Goal: find which of 12 crystals that contain molybdenum has a minimum direct gap of 1.22 eV, within 0.02 eV. We calculate the minimum direct gap one candidate at a time with r2SCAN+D3(BJ) in VASP. The formation energies of the candidates come from earlier calculations and are listed below.

```
candidate  structure  formation energy (eV/atom)
MoTeS         P6_3mc                       -0.63
WMoTe2Se2       P3m1                       -0.41
Mo3TeSe5          Cm                       -0.67
WMo3S8          Imm2                       -1.04
WMoSe4          Pmma                       -0.68
MoSnS4         P-6m2                       -0.55
W2Mo2SeS7         Pm                       -0.98
WMoTeS3           Cm                       -0.79
Mo2TeSe2S       P3m1                       -0.68
MoS2             R3m                       -1.06
WMo3Se2S6       Pmm2                       -0.96
Mo2TeS3           Cm                       -0.85
```

Earlier results for crystals that contain molybdenum show that those with a higher formation energy mostly have a smaller minimum direct gap. This guides the choice of candidates.

1. First candidate: MoTeS. Its minimum direct gap comes out at 1.47 eV.
2. Above target, so a higher formation energy is next: WMoTe2Se2 (-0.41 eV/atom) gives 1.19 eV.
3. That is too low, so we move to a crystal with a lower formation energy: MoSnS4, at -0.55 eV/atom. It gives 1.22 eV.

This crystal fits 1.22 eV, so the search closes after three runs.